The question is which of 11 crystals that contain lanthanum has a longitudinal speed of sound of 5.610 km/s, to within 0.100 km/s. We answer it with PBEsol calculations in the unnamed plane-wave code, one candidate at a time.

The table below lists the volume per atom of each candidate from earlier calculations.

```
candidate   structure  volume per atom (Å³)
LaVMo2           P2/m                 19.05
La4TeSO4         Cmmm                 20.47
LaSe        rock salt                 27.27
LaTaSiGeO8      I-4m2                 12.14
La3ZrO          Pm-3m                 25.04
La2Si2O7       P2_1/m                 14.62
LaScBr4Cl2         Pm                 29.09
LaYV2O8           I-4                 12.40
LaTaO4         Cmc2_1                 13.49
LaSi2Ge2        P-3m1                 21.05
LaCe2O3         P-3m1                 15.39
```

In earlier results for crystals that contain lanthanum, the longitudinal speed of sound is mostly lower where the volume per atom is larger. This guides which candidate we examine next.

A first calculation for LaVMo2 gives 3.823 km/s. The value falls short of the target, and we choose LaYV2O8, whose volume per atom is smaller at 12.40 Å³. It gives 6.491 km/s. A linear estimate from the last two points suggests a volume per atom near 14.60 Å³. The closest remaining candidate is La2Si2O7, at 14.62 Å³, giving 5.806 km/s. The straight line through the last two results meets the target at a volume per atom of about 15.26 Å³, so LaCe2O3, with 15.39 Å³, comes next. It gives 5.628 km/s. This crystal meets the requirement, and no further candidates need checking.